# The volume per atom of Li3Au (Fm-3m) as a function of strain along [001] under uniaxial stress: locating the target

The question for Li3Au (Fm-3m) is at which strain along [001] under uniaxial stress its volume per atom reaches 15.429 Å³, within 0.003 Å³. We are answering it with PBE calculations in SIESTA. For now, the set of settings we can run is limited to -3, -1.5, 0, +1.5 and +3 %.

The first run, at 0 %, gives 15.421 Å³. Our current value is too low, and stretching a crystal usually gives it more volume. That tells us which side to search, so the next setting was +1.5 %, giving 15.428 Å³. This is close enough to the target of 15.429 Å³, and we stop after two runs.